## Locating the biaxial strain in the (10-10) plane at which Te (P3_221) attains a prescribed density

For Te (P3_221), the aim is to find the biaxial strain in the (10-10) plane at which the density comes to 6.651 g/cm³ within 0.005 g/cm³. Calculations with PBE+D3(BJ), carried out in VASP, settle the matter. Runs are possible at no settings other than -1, -0.5, 0, +0.5 and +1 %, so the question can be answered only to within the spacing of this set.

We begin at 0 %, where the calculation gives 6.614 g/cm³.

It is known that stretching a crystal usually lowers its density. With the current value too low, this fixes the side on which the search must continue, and the run with -1 % returned 6.667 g/cm³.

A linear estimate from the last two results places the target at about -0.70 %, so the next run is made at -0.5 %, the closest setting available, and gives 6.640 g/cm³.

The search therefore stops here. The target value 6.651 g/cm³ lies between the results for the adjacent settings -1 % and -0.5 %, but both miss it by more than the tolerance allows. The better of the two is -0.5 %, with 6.640 g/cm³, while a straight line through both results meets the target at approximately -0.70 %.

All of these calculations are gathered in the table that follows, in the order in which they were performed.

| strain (%) | density (g/cm³) |
|---|---|
| 0 | 6.614 |
| -1 | 6.667 |
| -0.5 | 6.640 |